### Finding the pressure that gives WSi2 (I4/mmm) a chosen density

The question is at which pressure the density of WSi2 (I4/mmm) reaches 9.804 g/cm³, within 0.020 g/cm³. Calculations with PBE in Quantum ESPRESSO 7.5 answer it. Values can be obtained at 0, 2, 4, 6 and 8 GPa, but not in between.

Starting at 0 GPa, the value is 9.729 g/cm³. The next run uses 2 GPa and gives 9.817 g/cm³. This choice follows from the last result, which was too low, and from the fact that pressure raises the density. This is within the tolerance. The search ends here.